Here is the question. At which biaxial strain in the (001) plane does the volume per atom of ZrO2 (P2_1/c) reach 12.017 Å³, within 0.040 Å³? We answer it with PBEsol calculations in Quantum ESPRESSO. Nothing between the listed points is computed. The available settings are -3, -1.5, 0, +1.5 and +3 %.

We start at 0 %. The result is 11.630 Å³. Right now we are too low. From physics, stretching a crystal usually gives it more volume. So the next run should use +1.5 %. That run gives 11.819 Å³. Draw a straight line through the last two runs. It hits the target at about +3.1 %. The nearest setting we can use is +3 %, and it gives 12.026 Å³. This is close enough to 12.017 Å³. We are done, after three runs.